Locating the biaxial strain in the (11-20) plane at which GaInSb2 (R3m) attains a given density

Using PBEsol in the unnamed code, we determined the biaxial strain in the (11-20) plane required for the density of GaInSb2 (R3m) to equal 5.774 g/cm³ within 0.010 g/cm³. Runs are available at -2, -1, 0, +1 and +2 % and at no other settings.

The first calculation, at 0 %, gave 5.628 g/cm³. The next setting, -2 %, was selected on physical grounds: the value so far was too low, and stretching a crystal usually lowers its density. This run gave 5.774 g/cm³. The result is within the tolerance, and no further runs were needed. In total the search took two runs.